### Adjusting shear strain between [100] and [010] to reach a target mean nearest-neighbour distance in HfPd2PtGe2 (P2/m)

A series of PBE calculations in VASP was undertaken to establish the shear strain between [100] and [010] at which the mean nearest-neighbour distance of HfPd2PtGe2 (P2/m) lies within 0.001 Å of 2.638 Å. Calculations can be carried out only at the following settings: 0, +1.2, +2.4 and +3.6 %.

The initial run was made at 0 % and produced 2.663 Å. The first run used the setting at one end of the range, and its value came out too high. That leaves only the settings on one side, so +2.4 % is tried next. It gives 2.647 Å. A linear estimate from the last two results places the target at about +3.7 %. The run was made at +3.6 %, the closest setting available, and yielded 2.638 Å. The result is within the tolerance, so no further runs are required.